Zn2NCl (P3m1): reaching a target density by varying the biaxial strain in the (0001) plane

Question: at which biaxial strain in the (0001) plane does the density of Zn2NCl (P3m1) reach 4.44 g/cm³, within 0.01 g/cm³? Calculations with PBE+D3(BJ) in VASP answer it. Runs are available only at -1, 0, +1 and +2 %.

Run 1 at 0 % gives 4.51 g/cm³.

The value is too high, and stretching a crystal usually lowers its density. So +1 % comes next. It gives 4.44 g/cm³. This is within the tolerance. The search ends.